## Finding a wanted band gap among crystals of space group Cc

The task is to find, among 13 crystals of space group Cc, a crystal with a band gap of 2.924 eV, within 0.090 eV. Each candidate is calculated in turn with r2SCAN+rVV10 in VASP. All calculations start from structures relaxed earlier with PBEsol. The table below gives the known mean atomic mass of each candidate.

```
candidate  mean atomic mass (u)
Cd2PbS3                   88.03
GaAgSeS                   72.16
AlGa2P3                   43.23
Al3AsP2                   36.30
In2S3                     65.16
AlGaSbN3                  43.41
SiGeN2O                   28.95
ScInO3                    41.55
Al2S3                     30.03
Cu2SnS3                   57.00
Cd4SiS6                   60.92
Li2GeS3                   30.45
Ga2S3                     47.13
```

Earlier results give us a hint for crystals of space group Cc. Those whose mean atomic mass is higher mostly have a band gap that is smaller, so we pick candidates with that in mind.

The first candidate is AlGa2P3, with a band gap of 1.846 eV.

The value falls short, so we look for a lower mean atomic mass. SiGeN2O has 28.95 u and gives 4.399 eV.

From a straight line through the last two points, the target should sit at a mean atomic mass of about 37.20 u. Al3AsP2, at 36.30 u, is the closest one left and gives 1.791 eV.

The last two results, joined by a straight line, call for a mean atomic mass of about 33.11 u. We take Li2GeS3, the nearest remaining match at 30.45 u, and get 2.911 eV.

With this result within the tolerance, we have found our crystal after four runs in total.